Among 15 crystals that contain tin, I searched for one with a transverse speed of sound within 0.060 km/s of 2.422 km/s, calculating the candidates one at a time with PET-MAD-S 1.6 in UPET. The known mean atomic mass of the candidates is as follows.

| candidate | structure | mean atomic mass (u) |
|---|---|---|
| SnNF | half-Heusler | 50.57 |
| Si5Ge8Sn3 | Pmm2 | 67.35 |
| Si7Sn5 | Cm | 65.85 |
| SiGe3Sn2 | P3m1 | 80.57 |
| Na2AuSn | F-43m | 90.41 |
| Mg2GeSnP4 | I-4 | 45.48 |
| CdSnPbTe3 | P3m1 | 136.85 |
| SnSe2 | Fd-3m | 92.22 |
| AuPdSnBi | P3m1 | 157.77 |
| BeCdSn2P4 | I-4 | 60.34 |
| GeSnS2 | R-3m | 63.86 |
| CaMgZn2Sn2Se8 | C2 | 76.02 |
| HfSn5C6 | P31m | 70.34 |
| Ge9Sn | R3m | 77.24 |
| ZnCu2SnSe2S2 | Fmm2 | 66.66 |

For crystals that contain tin, earlier results indicate that a higher mean atomic mass mostly goes with a smaller value of transverse speed of sound, and I chose the candidates with this in mind.

I started with BeCdSn2P4, which gives 2.909 km/s. Too high, so I looked for a higher mean atomic mass and took SiGe3Sn2 (80.57 u). The result is 2.446 km/s. This crystal is the one I was looking for.